This entry records the search for a crystal, among 12 crystals of three elements, with a mean nearest-neighbour distance of 2.2487 Å, within 0.0200 Å. The mean nearest-neighbour distance is calculated with PET-OMat-S in UPET, one candidate at a time. For all candidates, the mean atomic mass is available in advance, as shown below.

```
candidate  structure  mean atomic mass (u)
Au4N3Cl3          C2                 93.63
Al2BAs3         P3m1                 48.26
LiNiP           Pnma                 32.20
HfSi2C3       P6_3mc                 45.12
TiGeO4       P-42_1m                 30.75
TiVO4             Pc                 27.13
YAgO2       P6_3/mmc                 57.19
TaCo2Cu         P3m1                 90.59
ZrSi5N8          I-4                 24.55
SiGeSn3          R3m                 91.37
GaW4S8         F-43m                 81.66
InAlN2        P4/mmm                 42.45
```

Previous results for crystals of three elements suggest that the mean nearest-neighbour distance is mostly larger when the mean atomic mass is higher, and the candidates are chosen accordingly.

For the first candidate, TiGeO4, the calculation yields 1.9221 Å. Too low. The search turns to YAgO2, whose mean atomic mass of 57.19 u is higher, and finds 2.1262 Å. With the value too low, GaW4S8 is chosen next for its higher mean atomic mass of 81.66 u. The calculation returns 2.3468 Å. After three runs, the search is closed without a result. The rule used to select candidates, taken together with the values already computed, places the required mean atomic mass between 57.19 u and 81.66 u. No untried candidate lies in this range. Of the crystals examined, GaW4S8 came nearest, with 2.3468 Å.